**Which of the films that contain phosphorus has the wanted electron affinity**

Which of 12 films that contain phosphorus has an electron affinity of 4.1 eV, within 0.1 eV? To find out, I calculated the electron affinity with r2SCAN in GPAW for one candidate after another. Here are the candidates with their band gap, as found in earlier calculations:

| candidate | crystal structure | film | band gap (eV) |
|---|---|---|---|
| Sr3P4(010) | Fdd2 | 8.6 Å | 1.25 |
| Ga2AsP(11-20) | R3m | 4.0 Å | 2.16 |
| Al3SbPN(010) | Cm | 7.3 Å | 1.44 |
| B3P2N(100) | Imm2 | 7.5 Å | 1.22 |
| Al4SbAs2P(11-20) | P3m1 | 8.2 Å | 1.65 |
| AlInAsP(100) | Pmn2_1 | 6.1 Å | 0.97 |
| AlPO4(110) | C222_1 | 10.2 Å | 5.96 |
| CdSnP2(110) | I-42d | 8.3 Å | 1.15 |
| Mg3P2(111) | Pn-3m | 6.9 Å | 1.84 |
| Li4PH(001) | I4_1/a | 9.0 Å | 1.85 |
| In2AsP(11-20) | P3m1 | 6.3 Å | 1.42 |
| Ag3PS4(100) | Pmn2_1 | 7.5 Å | 2.41 |

Earlier results show that, among films that contain phosphorus, a larger band gap mostly goes with a smaller electron affinity. This guided which candidate I tried next.

I started with AlPO4(110), whose electron affinity came out as 2.5 eV. To bring the value up, I turned to a crystal with a smaller band gap. That was Ga2AsP(11-20), at 2.16 eV, which gave 3.5 eV. Too low. I picked In2AsP(11-20) next, with a smaller band gap of 1.42 eV, and obtained 4.1 eV. This crystal is the one I was looking for, so the search ends here.